### Identifying a crystal of suitable effective electron mass among crystals of space group P4/mmm

The task is to identify which of 11 crystals of space group P4/mmm reaches an effective electron mass of 0.15 mₑ within 0.01 mₑ. Calculations with PBE in CP2K treat one candidate at a time. Before these calculations, all structures were relaxed with PBEsol.

The minimum direct gap of the candidates, as obtained in earlier calculations, is summarised in the following table.

| candidate | minimum direct gap (eV) |
|---|---|
| BaSrTi2O6 | 2.053 |
| Ba3Zr2SnO9 | 2.875 |
| CsRbSn2Cl6 | 0.654 |
| Rb4HCl3 | 3.640 |
| BaSrZr2O6 | 3.524 |
| CsRbPb2I6 | 1.169 |
| Na2TaNbO6 | 2.036 |
| BaCaSn2O6 | 1.713 |
| BaSrHf2O6 | 4.059 |
| Ca2ZrSnO6 | 3.137 |
| NbInPb2O6 | 1.582 |

The choice of candidates is guided by earlier results for crystals of space group P4/mmm, in which a larger minimum direct gap mostly coincides with a larger effective electron mass. For Ca2ZrSnO6, the first candidate, the calculation gives 0.32 mₑ. Because the result is too high, BaSrTi2O6 is calculated next. Its minimum direct gap of 2.053 eV is smaller, and it yields 0.57 mₑ. The value for BaSrTi2O6 departs from the expected trend and moves away from the target. This shows that the minimum direct gap is not the sole influence. The search continues. To bring the value down, the next candidate is CsRbSn2Cl6, with a smaller minimum direct gap of 0.654 eV. Its result is 0.15 mₑ. This is the crystal that was looked for, and the search ends.